### Locating a desired bulk modulus among crystals of four elements

We screened 12 crystals of four elements for a bulk modulus of 77.06 GPa, within 3.00 GPa, by calculating one candidate at a time with PET-MAD-S 1.6 in UPET.

Prior calculations supplied the volume per atom for the candidates, which is tabulated as follows.

```json
[
  {"candidate": "Mg3CdHgSe5", "structure": "Imm2", "volume per atom (Å³)": 27.487},
  {"candidate": "MgZn2AsP", "structure": "P3m1", "volume per atom (Å³)": 18.210},
  {"candidate": "AlB3As2P2", "structure": "R3m", "volume per atom (Å³)": 14.539},
  {"candidate": "Al3Ga2InP6", "structure": "Cm", "volume per atom (Å³)": 21.218},
  {"candidate": "CsSnICl2", "structure": "P4/mmm", "volume per atom (Å³)": 38.853},
  {"candidate": "VWPC", "structure": "R3m", "volume per atom (Å³)": 11.998},
  {"candidate": "AlGa3Sb2P2", "structure": "Amm2", "volume per atom (Å³)": 24.407},
  {"candidate": "AlGa3InSb5", "structure": "R3m", "volume per atom (Å³)": 30.222},
  {"candidate": "Ga2InBi2P", "structure": "P3m1", "volume per atom (Å³)": 29.934},
  {"candidate": "MgCd2C3N6", "structure": "C2/m", "volume per atom (Å³)": 12.385},
  {"candidate": "Li2In3Sn2Pb", "structure": "Pmmm", "volume per atom (Å³)": 24.250},
  {"candidate": "BaCd2TeC", "structure": "P3m1", "volume per atom (Å³)": 25.963}
]
```

Among crystals of four elements, a larger volume per atom had mostly gone with a lower bulk modulus in earlier results, and this was used to select the next candidate. The search started with AlB3As2P2 and obtained 115.92 GPa. This result was too high, so a crystal with a larger volume per atom was taken next: Al3Ga2InP6, with 21.218 Å³, gave 76.57 GPa. The search among crystals ended here, as this candidate matched the target within the tolerance.